### Search over the pressure for a desired minimum optical phonon frequency of NbRu (P4/mmm)

The target is a minimum optical phonon frequency of 164.7 cm⁻¹ for NbRu (P4/mmm), to within 3.0 cm⁻¹. Runs with PET-OMat-S in UPET 0.3.1 at different values of the pressure are used to locate it. We were able to run the calculations at 0, 3, 6 and 12 GPa, and at no other settings.

A first calculation at 12 GPa gives a value of 171.1 cm⁻¹.

The starting setting was at one end of the range, and the value it produced is too high. This leaves only settings on one side to try. We therefore continue with 3 GPa, which yields 150.1 cm⁻¹.

The values at 3 GPa and 12 GPa lie on opposite sides of the target, so 6 GPa is chosen next. The result is 157.5 cm⁻¹.

Since the settings 6 GPa and 12 GPa are neighbours and their results bracket the target of 164.7 cm⁻¹ without either falling within the tolerance, no available setting satisfies the requirement. The closest is 12 GPa, which gives 171.1 cm⁻¹. A straight-line estimate puts the target at about 9.2 GPa.